### Setting the mean nearest-neighbour distance of ZrHf2TiO8 (Cmm2) by strain along [100] under uniaxial stress

For ZrHf2TiO8 (Cmm2), the strain along [100] under uniaxial stress is sought that brings the mean nearest-neighbour distance to 2.011 Å, within 0.001 Å, using PET-MAD-S 1.6 calculations in UPET. Only the settings -3, -2, -1 and 0 % can be computed.

At -2 %, the first run yields 2.003 Å. It is known that stretching a crystal usually moves its atoms apart. The value so far is too low, so the search continues with -1 %, which yields 2.011 Å. The value falls within the tolerance, and no further runs are needed.